### Tuning the band gap of WS2 (P6_3/mmc) by number of layers

At which number of layers does the band gap of WS2 (P6_3/mmc) reach 1.035 eV, within 0.040 eV? Calculations with LDA in GPAW answer this. Structures were relaxed beforehand with rev-vdW-DF2. Runs are possible only at the following settings: 1, 2, 3 and 5 layers.

The first run, at 3 layers, gives 1.180 eV. Too high, with no direction known from one run. A second run at 1 layer yields 1.931 eV. Wrong direction. The next run, at 5 layers on the other side, gives 1.048 eV. This is within the tolerance. The search is complete after three runs.